At which biaxial strain in the (0001) plane does the density of GePb4Te4Se (R3m) reach 8.15 g/cm³, within 0.01 g/cm³? We answer this with calculations using PBEsol in VASP. The calculations can be done only at -1.6, -0.8, 0, +0.8 and +1.6 %.

A first run at 0 % gives 8.03 g/cm³.

So far the result is too low. Since stretching a crystal usually lowers its density, we move to -0.8 %. The result is 8.09 g/cm³.

Draw a straight line through the last two results. It meets the target near -1.60 %. The closest setting we can use is -1.6 %, which gives 8.15 g/cm³.

The tolerance is met. The search took three runs in total.

All runs just described are gathered in the table below. Read it from top to bottom to follow the order of the work.

\begin{tabular}{lr}
\hline
strain (\%) & density (g/cm³) \\
\hline
0 & 8.03 \\
-0.8 & 8.09 \\
-1.6 & 8.15 \\
\hline
\end{tabular}